This search asks which biaxial strain in the (001) plane gives Co2CuAg (P2/m) a mean nearest-neighbour distance of 2.559 Å, to within 0.004 Å. Each step is a PBEsol calculation in VASP. Each candidate setting must come from this list: 0, +0.75, +1.5 and +2.25 %.

Starting at 0 %, we get 2.547 Å. The current value is too low. It is known that stretching a crystal usually moves its atoms apart, so the search shifts to +1.5 % and finds 2.586 Å. A linear estimate from the last two results points to about +0.46 %. We run the closest setting, +0.75 %, and get 2.567 Å. The search ends without a match. Settings 0 % and +0.75 % sit next to each other and their results enclose the target of 2.559 Å, but each falls outside the tolerance. The best available is +0.75 %, giving 2.567 Å. Interpolating linearly between the two puts the target at roughly +0.45 %.

For reference, the table gathers all of these runs in the order they happened.

```json
[
  {"strain (%)": 0, "mean nearest-neighbour distance (Å)": 2.547},
  {"strain (%)": 1.5, "mean nearest-neighbour distance (Å)": 2.586},
  {"strain (%)": 0.75, "mean nearest-neighbour distance (Å)": 2.567}
]
```